Reaching a target mean nearest-neighbour distance in InAs (zinc blende) by adjusting the strain along [001] under uniaxial stress

The target is a mean nearest-neighbour distance of 2.679 Å for InAs (zinc blende), with a tolerance of 0.001 Å. Runs with MACE-MPA-0 in MACE 0.3.16 are made at different values of the strain along [001] under uniaxial stress until it is met. Calculations are available only at -2.4, -1.2, 0, +1.2 and +2.4 %.

The search begins at +1.2 %, which yields 2.685 Å. The value so far is too high. It is known that stretching a crystal usually moves its atoms apart. The next run therefore uses -1.2 %, which gives 2.681 Å. A linear estimate based on the two most recent runs gives about -2.4 %. The nearest setting available is -2.4 %, and the result there is 2.679 Å. This result is within the tolerance. No further run is needed.

Table 1 gathers the runs described in this section. Each row corresponds to one run, in the order performed.

| strain (%) | mean nearest-neighbour distance (Å) |
|---|---|
| 1.2 | 2.685 |
| -1.2 | 2.681 |
| -2.4 | 2.679 |